Screening crystals that contain tin for a given maximum zone-centre phonon frequency without LO shift

The search looks among 12 crystals that contain tin for one with a maximum zone-centre phonon frequency without LO shift of 840.6 cm⁻¹, within 30.0 cm⁻¹. Each candidate is calculated in turn with r2SCAN+D3(BJ)-ATM in the unnamed code.

For each candidate, the mean nearest-neighbour distance was calculated earlier. These values appear below.

```
candidate	structure	mean nearest-neighbour distance (Å)
Cs2SnF6	Fm-3m	2.2534
Zn2SiSnO6	R3	1.8580
Al2Sn	antifluorite	2.8620
SnO2	Pbcn	2.0311
SnS2	CdI2 type	2.5706
MgCdSn2P4	I-4	2.5218
TiSnO4	I4_1md	1.9679
CaCdSn2P4	I-4	2.5532
SnSiO4	F-43m	1.6558
HfSnO4	F-43m	1.9248
ZrSn3S8	R-3m	2.5716
SnO	P4/nmm	2.2180
```

Among crystals that contain tin, a larger mean nearest-neighbour distance mostly goes with a lower maximum zone-centre phonon frequency without LO shift, according to earlier results. The search made use of this. The first calculation, for Al2Sn, gives 188.3 cm⁻¹. The value is too low. The search moves to a smaller mean nearest-neighbour distance. SnO2 (Pbcn), with 2.0311 Å, gives 749.5 cm⁻¹. The last two results define a straight line. It reaches the target near a mean nearest-neighbour distance of 1.8962 Å. HfSnO4, with 1.9248 Å, is closest. It yields 978.3 cm⁻¹. A straight line through the two latest results points to a mean nearest-neighbour distance near 1.9888 Å. TiSnO4 has a mean nearest-neighbour distance of 1.9679 Å, the closest among those left. The result is 786.9 cm⁻¹. Of the values computed in four runs, the one for TiSnO4 (786.9 cm⁻¹) came closest. By those results and the search rule, the wanted crystal should have a mean nearest-neighbour distance between 1.9248 Å and 1.9679 Å. No untried candidate falls there, so the search ends without a result.